Screening crystals that contain palladium for a target longitudinal speed of sound

To find which of 16 crystals that contain palladium has a longitudinal speed of sound of 4.462 km/s within 0.100 km/s, candidates are calculated one at a time with PET-OMat-S in UPET 0.3.1. For each candidate, the mean atomic mass is already known:

| candidate | structure | mean atomic mass (u) |
|---|---|---|
| Mn3NiPdPt | Pmm2 | 88 |
| Mn2Co2Ni3Pd | Pmm2 | 64 |
| NiPdRuSi6 | Imm2 | 48 |
| NiPdGe2 | Pmn2_1 | 78 |
| NiPd3PtSi5 | P4mm | 71 |
| In4AuPd | P4/mmm | 127 |
| La2ZnPd | P4/mmm | 112 |
| Ni5Pd3Si2Ge2 | P3m1 | 68 |
| Cr2Pd3Pt5 | Pm | 140 |
| Au3Pd | Cu3Au type | 174 |
| Fe3Pd | P-6m2 | 68 |
| Fe2Ni2PdIr3 | Pmm2 | 114 |
| ZnPd4Pb | P-6m2 | 116 |
| Cu2AuPdSn2 | I4mm | 111 |
| Ni3Pd2PtSiGe2 | Pm | 84 |
| Cu2Pd5 | C2/m | 94 |

For crystals that contain palladium, earlier results suggest that the longitudinal speed of sound is mostly lower where the mean atomic mass is higher. The choice of candidates follows this trend.

Starting with NiPdRuSi6, the longitudinal speed of sound comes out at 5.690 km/s. That is too high, so a crystal with a higher mean atomic mass comes next: Cu2Pd5, whose mean atomic mass is 94 u. It gives 4.437 km/s. At 4.437 km/s, Cu2Pd5 meets the target, and the search is complete after two runs.